For MgZnO2 (P3m1), the pressure required to bring the electronic permittivity to 3.70, within 0.01, was established by a series of PBE calculations with the unnamed code. The search is limited to the values 0, 5, 10 and 15 GPa, at which calculations can be performed.

A value of 3.68 resulted from the initial run at 15 GPa.

The first run was performed at an end of the range of settings and fell short of the target. The remaining candidates therefore lay on one side only, and the calculation was repeated with 10 GPa, giving 3.71.

This result agrees with the target within the tolerance, so that no further runs were required.

Interpolation between the runs places a value of exactly 3.70 at about 11.67 GPa.